# Finding the thickness of a film with (100) faces that gives TaNbN2 (Imm2) a target work function

At which thickness of a film with (100) faces does the work function of TaNbN2 (Imm2) reach 4.05 eV, within 0.01 eV? We answer this with PBEsol calculations in GPAW 26.7.0. The available settings are 4.4, 5.9, 7.3 and 8.8 Å, and no others can be used for a run.

We begin with 8.8 Å, which gives 4.32 eV. With the first run at one end of the range giving too high a value, the search can only continue toward the other end. The next step is 7.3 Å, which yields 4.28 eV.

The last step went the right way but not far enough, so we go further, to 5.9 Å. This gives 4.24 eV. The direction was right, the step too short. At 4.4 Å, further on, the result is 4.05 eV. Since this lies within the tolerance, we stop here.